**Effect of pressure on the mean nearest-neighbour distance of Cs2Zn3SeN2 (P6/mmm)**

The aim is the pressure giving Cs2Zn3SeN2 (P6/mmm) a mean nearest-neighbour distance of 2.39 Å, within 0.01 Å, found by PBE calculations in VASP 6.6.1. The computed data cover only the settings 0, 1.5, 3 and 4.5 GPa.

The first run, at 0 GPa, gives 2.49 Å. With the current value too high, the search moves to 1.5 GPa, because pressure usually brings the atoms closer together. This setting gives 2.43 Å. A straight line through the last two runs reaches the target at about 2.5 GPa, and the nearest available setting, 3 GPa, gives 2.39 Å. This meets the target within the tolerance and concludes the search.